# Finding the thickness of a film with (11-20) faces at which ZnTe (P6_422) reaches a target electron affinity

We want the thickness of a film with (11-20) faces at which ZnTe (P6_422) has an electron affinity of 4.004 eV. A tolerance of 0.030 eV is allowed. The runs use PBEsol in GPAW. The crystal structures were relaxed beforehand with HSE06. Runs are possible only at 5, 7.1, 9.2 and 11.4 Å.

Starting at 9.2 Å gives 4.096 eV.
The value is too high. We do not yet know the direction, so we try 5 Å. This gives 3.691 eV.
The results at 5 Å and 9.2 Å bracket the target. We try 7.1 Å, which lies between them. The value is 4.006 eV.
The result lies within the tolerance, so the search is over.

All runs so far are collected in the table below, in order.

| thickness (Å) | electron affinity (eV) |
|---|---|
| 9.2 | 4.096 |
| 5 | 3.691 |
| 7.1 | 4.006 |